For Zr2Ni (I4/mcm), the pressure was sought at which the lattice parameter a equals 6.3763 Å, within 0.0050 Å. The answer was obtained from PET-OMAD-S calculations in UPET. The answer has to be looked for among 0, 1.5, 3 and 6 GPa, since runs are possible at these settings only.

A value of 6.4219 Å was obtained from the first run, at 0 GPa.
The run so far gave a value that is too high, and pressure usually shortens the lattice parameters. This points towards 3 GPa, which was run next and gave 6.3734 Å.
The tolerance is met by this value, so the search was concluded.